## Adjustment of pressure to obtain a given density in NbN (rock salt)

At which pressure does the density of NbN (rock salt) come to 8.467 g/cm³, within a tolerance of 0.010 g/cm³? This is established through calculations with r2SCAN using the unnamed plane-wave code. Results can be obtained at 0, 4, 8 and 12 GPa, and at no other settings.

At 0 GPa, the first run produces a value of 8.275 g/cm³.

It is known that pressure raises the density. As the value at this stage is too low, the search proceeds to 8 GPa, which gives 8.472 g/cm³.

With this result the target of 8.467 g/cm³ is met within the tolerance, and the search is complete.

The exact target of 8.467 g/cm³ would, according to interpolation between the runs, be attained at about 7.80 GPa.